Finding a target elastic constant C12 among crystals of space group F-43m that contain platinum

I want to find which of 14 crystals of space group F-43m that contain platinum has an elastic constant C12 of 182 GPa, within 4 GPa. I calculate the elastic constant C12 for one candidate at a time with MACE-MPA-0 in MACE. The mean nearest-neighbour distance for every candidate is known from previous runs. Here they are:

```
candidate  mean nearest-neighbour distance (Å)
LiCdPtSn                                 2.854
MnAgPtSn                                 2.828
AgPtRhBi                                 2.880
LiGaAgPt                                 2.722
GaFe2Pt                                  2.603
NaPtRhBi                                 2.881
MnAlAgPt                                 2.714
CdPtRhBi                                 2.926
MnGaNiPt                                 2.619
GaFeNiPt                                 2.607
GaNiPtRe                                 2.648
GaCdAgPt                                 2.825
MnGaFePt                                 2.616
MnNiPtGe                                 2.632
```

For crystals of space group F-43m that contain platinum, earlier results suggest that when the mean nearest-neighbour distance is larger, the elastic constant C12 is mostly lower. That guides my next pick.

The first candidate is GaCdAgPt, and its elastic constant C12 comes out as 113 GPa. Below target. Next candidate: MnNiPtGe, mean nearest-neighbour distance 2.632 Å, which is smaller. It gives 170 GPa. Too low. I moved to GaFe2Pt, whose mean nearest-neighbour distance is smaller (2.603 Å), and got 180 GPa. Good enough: this crystal meets the target, and it took three runs.